Adjustment of strain along [11-20] under uniaxial stress to obtain a prescribed volume per atom for CaCd2P2 (P-3m1)

This section describes a search for the strain along [11-20] under uniaxial stress that brings the volume per atom of CaCd2P2 (P-3m1) to 21.628 Å³, with a tolerance of 0.020 Å³. All runs use PBEsol in VASP 6.6.1. The available settings are limited to -1.6, -0.8, 0, +0.8 and +1.6 %, and no runs are possible at other values.

The search is started at 0 %, where 21.701 Å³ is found. Because stretching a crystal usually gives it more volume and the current value is too high, -0.8 % is chosen for the next run. It yields 21.620 Å³. The target is thereby met within the tolerance, so no further runs are made.